Out of 12 crystals that contain tin, which has a mean nearest-neighbour distance of 1.82 Å, within 0.03 Å? I computed candidates one after another with MACE-MPA-0 in MACE.

Candidates and their known mean atomic mass:

| candidate | structure | mean atomic mass (u) |
|---|---|---|
| BaIn2SnO6 | P4/mmm | 58.17 |
| Ni2AuSn | Amm2 | 108.27 |
| BaSrReSnO6 | P3m1 | 62.59 |
| SiSn3O8 | Immm | 42.68 |
| ZnSnAsP | Pmm2 | 72.50 |
| ZnSnPb4Te6 | P-3m1 | 148.21 |
| CeNiSn | Pnma | 105.84 |
| SiSn2C3 | Cmc2_1 | 50.26 |
| Si2GeSnO8 | Immm | 31.29 |
| Mg2SiSnP4 | I-4 | 39.91 |
| Zn3CdSn2O8 | Imm2 | 48.14 |
| TiSnO4 | Pmma | 38.43 |

The choice uses a trend from earlier results for crystals that contain tin: where the mean atomic mass is higher, the mean nearest-neighbour distance is mostly larger too.

CeNiSn goes first and gives a mean nearest-neighbour distance of 2.72 Å. Since the value is too high, the next candidate is TiSnO4, whose mean atomic mass is lower (38.43 u). Result: 1.86 Å. By a linear estimate the target needs a mean atomic mass of about 35.29 u. I ran Si2GeSnO8 (31.29 u), the nearest remaining, and got 1.84 Å. That is the one, so no further candidates need to be checked.